From 14 crystals that contain oxygen, a crystal is to be identified whose volume per atom is 11.82 Å³, within 0.20 Å³. The volume per atom is obtained one candidate at a time from PBE+U calculations in VASP. The table below lists the mean atomic mass of each candidate, which is already known.

| candidate | structure | mean atomic mass (u) |
|---|---|---|
| Sr2MnReO6 | Fm-3m | 51 |
| Cr4HgO7 | C2/c | 43 |
| Ba2VSi2O8 | P4bm | 39 |
| Ba2MnRuO6 | C2/m | 53 |
| VPbB3O7 | Cmme | 34 |
| Fe2NiP2O8 | P2_1/c | 28 |
| Ni2Te3O9 | P6_3/m | 46 |
| KBa4V3O12 | Im-3m | 47 |
| YMnWO6 | C2/c | 47 |
| Li3Cr2Fe2O8 | C2/m | 24 |
| Y5V2O12 | C2/m | 39 |
| Ti2CdFeO6 | Pmc2_1 | 36 |
| Cr3Cd2O8 | P-1 | 39 |
| Y3Fe5GeO14 | P3 | 37 |

Earlier results for crystals that contain oxygen show that those with a higher mean atomic mass mostly have a larger volume per atom. This guides the choice of candidates.

For Ba2VSi2O8, the first candidate, the calculation gives 15.06 Å³.

The value is too high. Taking Li3Cr2Fe2O8 next, whose mean atomic mass is 24 u and thus lower, gives 9.92 Å³.

The last two results suggest, by a linear estimate, a mean atomic mass of about 30 u. Fe2NiP2O8 is closest among those left, at 28 u. It yields 11.78 Å³.

As this agrees with the target value of 11.82 Å³ within the tolerance, this crystal is the one sought.